### Step by step: choosing the share of Zn replaced by Cd for a wanted lattice parameter a in MgZn2O3 (Cm)

In this example, the question is at which share of Zn replaced by Cd the lattice parameter a of MgZn2O3 (Cm) reaches 12.0418 Å, within 0.0500 Å. To answer it, we run calculations with PBEsol in VASP. Before you choose, check which settings are available. The calculations exist only for 0, 25, 50, 75 and 100 %.

As a first run, we take 50 %. This gives 12.2934 Å. That is too high. With only one run, we do not yet know which way to go, so a second run is made at 25 %. It gives 12.0501 Å. This result is close enough to the target of 12.0418 Å, and the search stops here after two runs.